### Screening elemental crystals by elastic constant C11

We want to find, among 12 elemental crystals, one with an elastic constant C11 of 148.5 GPa give or take 9.0 GPa. Each candidate is calculated in turn using the chgnet package with CHGNet 0.3.0.

Here is the volume per atom for each candidate, as found in earlier calculations.

```
candidate,structure,volume per atom (Å³)
Bi,bcc,32.254
Co,hcp,10.896
Pd,fcc,15.444
Co,fcc,10.761
Ti,fcc,17.436
Sb,bcc,27.429
Y,fcc,32.926
Ge,I4/mmm,24.877
Fe,bcc,11.540
Mo,bcc,15.909
Pt,fcc,15.720
Ag,bcc,18.008
```

Previous results for elemental crystals show elastic constant C11 mostly decreasing as volume per atom increases, so the candidates are chosen with that in mind. First up is Ge. The calculation gives an elastic constant C11 of 58.3 GPa. Too low, so we pick a candidate with a smaller volume per atom. Ti has 17.436 Å³ and gives 87.8 GPa. We need to go up, so we try Fe, whose volume per atom of 11.540 Å³ is smaller. The calculation gives 111.3 GPa. That is too low, so we move to a crystal with a smaller volume per atom: Co (fcc), at 10.761 Å³. It gives 146.2 GPa. This is the crystal we were looking for, and the search ends here.